From 14 crystals of space group P-4m2, a crystal is to be identified whose transverse speed of sound is 1.55 km/s, within 0.20 km/s. The transverse speed of sound is obtained one candidate at a time from MACE-MPA-0 calculations in MACE.

The values of volume per atom from earlier calculations are collected in the following table.

```
candidate   volume per atom (Å³)
Al2CO                      11.28
Ga2AsP                     22.20
Al2PN                      14.76
TiSi3C4                    11.22
In2AsP                     28.09
AlInB2N4                    9.15
ReW6Mo                     16.08
ZnSiP2                     19.60
AlIn2AuSb4                 32.86
FeCo3Ni3Pt                 11.75
SiC3                        8.15
CdCoTe2                    30.41
TiNb3Co8                   12.71
Al2AsP                     21.94
```

Among crystals of space group P-4m2, the transverse speed of sound has in earlier results mostly fallen as the volume per atom rises, and the search is guided accordingly.

1. The first candidate is In2AsP, whose transverse speed of sound comes out as 2.22 km/s.
2. The value is too high. Taking CdCoTe2 next, whose volume per atom is 30.41 Å³ and thus larger, gives 1.49 km/s.

The search is thus complete: this crystal meets the requirement within the tolerance.